I looked for the strain along [001] under uniaxial stress at which TiW (Cmmm) has a Fermi velocity of 3.77 ×10⁵ m/s, allowing 0.01 ×10⁵ m/s either way, and used PBEsol+SOC in Elk 10.4.9 for every run. The structures used here had already been relaxed with PBE. Runs can be done at 0, +1.2, +2.4 and +3.6 % and at no other setting.

At 0 %, the first run gave 3.86 ×10⁵ m/s.
The first run, made at the limit of the available settings, produced a value that was too high. All remaining candidates therefore lay on one side of it, and of these I took +2.4 %, which gave 3.74 ×10⁵ m/s.
The runs at 0 % and +2.4 % bracket the target. I tried +1.2 %, in between, and got 3.81 ×10⁵ m/s.
This search ended without a match. +1.2 % and +2.4 % are next to each other among the available settings, and their results enclose 3.77 ×10⁵ m/s, yet both fall outside the tolerance. I record +2.4 % as the closest, with 3.74 ×10⁵ m/s. Interpolating linearly between them puts the target at about +1.9 %.